## Lattice parameter c of ScInCdO4 (R3m) as a function of pressure

Task: find the pressure at which ScInCdO4 (R3m) has a lattice parameter c of 27.23 Å, give or take 0.03 Å. Each run uses PBEsol in SIESTA 5.4.2. The available settings are 0, 2.5, 5, 7.5 and 10 GPa. No others can be run.

A first calculation at 0 GPa gives 27.77 Å.

The current value is too high. It is known that pressure usually shortens the lattice parameters. This points towards 2.5 GPa, which gives 27.62 Å.

Fit a straight line to the last two points. It meets the target at about 9.0 GPa. So the next run is at 10 GPa, the nearest setting, and gives 27.21 Å.

Done. At 10 GPa we get 27.21 Å, which meets the target of 27.23 Å.